At which pressure does the volume per atom of Ga2AgAu (Heusler) come to 17.5 Å³, within 0.1 Å³? The question was answered with PBE calculations carried out in GPAW. Runs are available at 0, 3, 6 and 12 GPa and at no other settings, which means the setting in question can only be one of these.

At 0 GPa, the first value obtained is 18.1 Å³. It is known that pressure lowers the volume per atom. With the current value too high, this pointed the search toward 6 GPa, and the run there gave 16.9 Å³. A straight line through the last two runs reaches the target at about 3.0 GPa, so the nearest available setting, 3 GPa, is taken next and gives 17.4 Å³. That is close enough to 17.5 Å³ to fall within the tolerance, and no further runs were needed.